Here we ask which of 11 crystals that contain tantalum comes within 0.300 Å³ of a volume per atom of 17.361 Å³. Calculations with r2SCAN in VASP 6.6.1 are run for one candidate after another.

Here is the mean atomic mass of each candidate, known before the search begins.

| candidate | mean atomic mass (u) |
|---|---|
| TaPbSe2 (P-6m2) | 136.5 |
| Ta3Nb3C2S4 (P-3m1) | 81.2 |
| TaAg (P4/nmm) | 144.4 |
| Ta2NbC3 (Immm) | 81.8 |
| ScTaGa2Ag2 (Pmc2_1) | 96.8 |
| TaNbCo4 (Pmma) | 84.9 |
| ZrTaCN (R-3m) | 74.5 |
| KNa2TaNb2O9 (Pm) | 39.7 |
| TaWO4 (Cmmm) | 71.5 |
| Ta5NbN6 (P-62m) | 90.1 |
| TaAlCoCu (P4mm) | 82.6 |

Earlier results for crystals that contain tantalum show that those with a higher mean atomic mass mostly have a larger volume per atom as well. We use this to guide the choice among the candidates.

1. The search opens with KNa2TaNb2O9, whose calculated volume per atom is 12.560 Å³.
2. Too low. The next candidate should have a higher mean atomic mass, so we pick ZrTaCN, with 74.5 u, and get 11.711 Å³.
3. ZrTaCN did not behave as the rule of thumb suggested: its result moved away from the target. So the mean atomic mass is not the whole story, and we keep searching. We are too low, which points to a crystal with a higher mean atomic mass. With 96.8 u, ScTaGa2Ag2 fits, and it gives 17.317 Å³.

This is the crystal that meets the target, found after three runs.